# The biaxial strain in the (0001) plane that gives BeO (wurtzite) a chosen minimum direct gap

Calculations with PBEsol, run in Quantum ESPRESSO, were used to find the biaxial strain in the (0001) plane that brings the minimum direct gap of BeO (wurtzite) to 6.61 eV, allowing a deviation of 0.04 eV. Structural relaxation was done separately, with PBE, prior to the calculations reported here. For this question the available runs cover 0, +1.2, +2.4 and +3.6 % only.

The opening run is made at +2.4 % and comes out at 6.84 eV. This is too high, and since a single run does not show which way to go, a second one is made at 0 %, giving 7.33 eV. By a linear estimate from the last two runs, the target should lie near +3.5 %. Using the closest available setting, +3.6 %, gives 6.60 eV. This result lies within the tolerance, and the search ends.